# Screening crystals of space group P4mm for a specified shear modulus

Among 10 crystals of space group P4mm, a shear modulus of 49 GPa, within 1 GPa, is sought. Each candidate is calculated in turn with EAM in LAMMPS 22 Jul 2025. For each candidate, the mean nearest-neighbour distance from earlier calculations is:

| candidate | mean nearest-neighbour distance (Å) |
|---|---|
| Ni3Au5 | 2.63 |
| Fe2Pd3Pt3 | 2.68 |
| Fe7CoNi5Pt | 2.51 |
| CoNi2Cu | 2.49 |
| Co2Ni3Cu3 | 2.50 |
| Fe2Co3Ag3 | 2.55 |
| CoNiPd2Pt2 | 2.61 |
| Co3Ni3Pt2 | 2.54 |
| ZrTiCu2 | 2.69 |
| Fe5Co6CuPt2 | 2.45 |

Among crystals of space group P4mm, those with a larger mean nearest-neighbour distance have mostly had a lower shear modulus in earlier results, and the search uses this. First candidate: Fe5Co6CuPt2. Its shear modulus comes out as 70 GPa. This is too high, so the next candidate has a larger mean nearest-neighbour distance: Fe2Co3Ag3, with 2.55 Å. It gives 49 GPa. This is within the tolerance, and the search stops at this crystal after two runs.